The task is to find the biaxial strain in the (001) plane at which SrTiGeO5 (P2_1/c) has a volume per atom of 13.128 Å³, within 0.040 Å³. Calculations with MACE-MPA-0+D3(BJ), run in MACE, provide the answer. The available runs cover -2.4, -1.2, 0, +1.2 and +2.4 % and nothing in between.

The first run, at 0 %, gives 12.922 Å³. It is known that stretching a crystal usually gives it more volume. With the current value too low, the search moves to +1.2 % and obtains 13.123 Å³. With the target reached within the tolerance, no further runs are needed. In total the search took two runs.